I wanted one of 11 films with (11-20) faces that contain selenium with an ionisation energy of 5.44 eV, within 0.03 eV. The candidates were calculated one by one with PBEsol in VASP 6.6.1.

For each candidate, the mean nearest-neighbour distance is already available from earlier calculations:

| candidate | crystal structure | film | mean nearest-neighbour distance (Å) |
|---|---|---|---|
| Cd2HgTe2Se(11-20) | P3m1 | 4.5 Å | 2.661 |
| ZnCd4Te4Se(11-20) | R3m | 4.5 Å | 2.641 |
| SnPbSeS(11-20) | R3m | 8.4 Å | 2.695 |
| Mg4TeSeS2(11-20) | P3m1 | 8.4 Å | 2.455 |
| Mg2Zn2SeS3(11-20) | P3m1 | 3.9 Å | 2.316 |
| Mg3HgSe2S2(11-20) | P3m1 | 8.3 Å | 2.456 |
| Cd2TeSe(11-20) | P3m1 | 4.4 Å | 2.614 |
| Hg2SeS(11-20) | P3m1 | 4.3 Å | 2.473 |
| ScTlSe2(11-20) | R-3m | 3.9 Å | 2.698 |
| MgZn3Se2S2(11-20) | P3m1 | 5.9 Å | 2.339 |
| Cd2SeS(11-20) | R3m | 4.2 Å | 2.484 |

Among films with (11-20) faces that contain selenium, the earlier data show mean nearest-neighbour distance and ionisation energy mostly moving in opposite directions: a larger mean nearest-neighbour distance usually means a lower ionisation energy. The choice of candidates follows that. The first candidate is MgZn3Se2S2(11-20), and its ionisation energy comes out at 6.01 eV. That's too high, so next is a crystal with a larger mean nearest-neighbour distance: Cd2SeS(11-20), at 2.484 Å. It gives 5.85 eV. That's above the target. Next is Cd2TeSe(11-20), whose mean nearest-neighbour distance is larger at 2.614 Å, and it gives 5.72 eV. Too high. Moving to a larger mean nearest-neighbour distance, the next candidate is SnPbSeS(11-20) (2.695 Å), which gives 4.49 eV. A straight line through the last two results puts the target at a mean nearest-neighbour distance of about 2.632 Å. Of the candidates left, ZnCd4Te4Se(11-20) is closest (2.641 Å), and it gives 5.45 eV. This one meets the target of 5.44 eV, so the search ends here after five runs.